The minimum optical phonon frequency of Al3NO3 (R-3m) is to be brought to 217.83 cm⁻¹, within 1.00 cm⁻¹, by choosing the strain along [0001] under uniaxial stress. Each run is a PBEsol calculation in VASP. Restrict the search to -1, 0, +1 and +2 %, since these are the only settings at which runs can be carried out.

A first calculation at 0 % yields 225.38 cm⁻¹.

The result is too high. To find the direction a second run is needed: at −1 % it gives 231.58 cm⁻¹.

Linearly, the target would lie at about +1.2 %. The closest setting available is +1 %. It gives 218.47 cm⁻¹.

The result agrees with the target of 217.83 cm⁻¹ within the tolerance, so no further runs are needed.